## Finding the biaxial strain in the (110) plane at which AlPt3 (Cu3Au type) has the desired Fermi velocity

This search concerns AlPt3 (Cu3Au type): which biaxial strain in the (110) plane brings its Fermi velocity to 4.01 ×10⁵ m/s, within 0.01 ×10⁵ m/s? Each run is a calculation with LDA in SIESTA. Calculations are possible at -1.6, -0.8, 0, +0.8 and +1.6 % and at no other settings.

A first run is made at 0 %. It gives 3.95 ×10⁵ m/s. This is too low. One run does not show which direction to take, so a second run is made at -1.6 %. It gives 4.01 ×10⁵ m/s. This agrees with the target of 4.01 ×10⁵ m/s within the tolerance. The search stops.